For 12 crystals of space group Pmm2, an effective hole mass of 0.39 mₑ is sought, within 0.02 mₑ. One candidate at a time is calculated, using PBEsol in GPAW 26.7.0. Earlier calculations give the following values of band gap for the candidates.

```
candidate    band gap (eV)
Rb2Li2SeS            2.544
Al8AsP7              1.309
Al5GaAs6             1.323
MgCd3Te2SeS          0.767
TiSnPb2O6            2.131
Si7Ge5               0.344
BeCdSeS              1.516
Si3Ge                0.347
MgZnHg2Te4           0.303
Si7Ge                0.409
Al2GaInSb4           0.484
LiZr2BiSe6           0.324
```

For crystals of space group Pmm2, earlier results indicate that band gap and effective hole mass mostly rise together. The candidates are chosen with this in mind.

A first calculation is made for Al2GaInSb4. It gives 0.09 mₑ. The value is too low. The next candidate, Al5GaAs6, has a larger band gap (1.323 eV). For it, 0.21 mₑ is obtained. Too low a value is found. Next comes TiSnPb2O6, whose band gap is larger, at 2.131 eV. The result is 0.55 mₑ. From a straight line through the last two results, about 1.751 eV is expected for the band gap. BeCdSeS is nearest among those left, with 1.516 eV. It gives 0.34 mₑ. The search ends without a match. From the results so far and the search rule, the wanted crystal should have a band gap between 1.516 eV and 2.131 eV. No untried candidate falls in this range. The closest result was obtained for BeCdSeS, at 0.34 mₑ.